This search uses PBE+D3 in GPAW to find out at which biaxial strain in the (001) plane the density of GaP (zinc blende) comes to 3.90 g/cm³, within 0.01 g/cm³. For this, the options are 0, +0.8, +1.6 and +2.4 %, with nothing outside that list.

The search opens with a run at 0 %. The result is 4.00 g/cm³. +0.8 % comes next, because the value is too high and stretching a crystal usually lowers its density. This run gives 3.96 g/cm³.

The result moved toward the target without reaching it, so +1.6 % comes next. It gives 3.93 g/cm³. The last two runs, joined by a straight line, suggest about +2.40 %. At +2.4 %, the nearest setting on offer, the result is 3.90 g/cm³. That is within tolerance of the target, so the search stops here after four runs.